Finding the biaxial strain in the (001) plane that gives ScAl2InN4 (I-4) a target volume per atom

We ask at which biaxial strain in the (001) plane the volume per atom of ScAl2InN4 (I-4) reaches 12.068 Å³, within 0.010 Å³, and answer with LDA calculations in CP2K 2026.2. Runs are available at -3, -2, -1 and 0 % and at no other setting.

At 0 %, the first calculation yields 12.146 Å³. With the value too high, the study turns to the side that the physics favours, because stretching a crystal usually gives it more volume. It runs -1 % and obtains 12.067 Å³. That meets the target of 12.068 Å³ within the tolerance, and the search stops after two runs.